The aim is to find the strain along [001] under uniaxial stress that brings the volume per atom of Mg2SiO4 (spinel) to 9.637 Å³, within 0.006 Å³. This is done by a sequence of calculations with rigid-ion Morse in LAMMPS. The settings open to calculation are restricted to -1, 0, +1 and +2 %.

A first calculation is made at 0 %, giving 9.678 Å³.

The value obtained so far is too high. Since stretching a crystal usually gives it more volume, the next run is made at -1 %, which gives 9.640 Å³.

This value lies within the tolerance of the target, so the search is concluded after two runs.